## A target shear modulus among crystals that contain beryllium

The aim is to find, among 11 crystals that contain beryllium, one whose shear modulus comes to 32.6 GPa, within 4.0 GPa. I ran SevenNet-0+D3(BJ) in SevenNet for one candidate at a time.

Each candidate's formation energy is known from earlier calculations and is given in the following table.

```
candidate             formation energy (eV/atom)
BeO (zinc blende)                        -2.8034
ZnBe2Cd3S6 (P1)                          -0.8179
Be2SiSnN4 (Ama2)                         -0.8198
Zn2BeCdTe2Se2 (Cmm2)                     -0.4840
Be4CdSe5 (I-4m2)                         -0.7093
ZnBe2Cd3Se6 (P1)                         -0.6180
Be2HgSeS2 (Imm2)                         -0.7009
Be2SiSnN4 (Aem2)                         -0.8430
ZnBe2Cd3O6 (P1)                          -1.5945
ZnBe5O6 (Cm)                             -2.5241
ZnBeCdTe3 (P3m1)                         -0.3097
```

I chose candidates using a trend from earlier results for crystals that contain beryllium. Within this group, a higher formation energy is mostly accompanied by a lower shear modulus.

I calculated ZnBe2Cd3Se6 first. The result was 19.6 GPa. To bring the value up, I turned to a crystal with a lower formation energy. That was Be2SiSnN4 (Ama2), at -0.8198 eV/atom, which gave 108.9 GPa. Following a straight line through the last two results leads to a formation energy of about -0.6474 eV/atom. I ran Be2HgSeS2, the nearest remaining candidate at -0.7009 eV/atom, and obtained 29.9 GPa. That matches the target of 32.6 GPa within the tolerance, which makes this crystal the one sought. The search took three runs.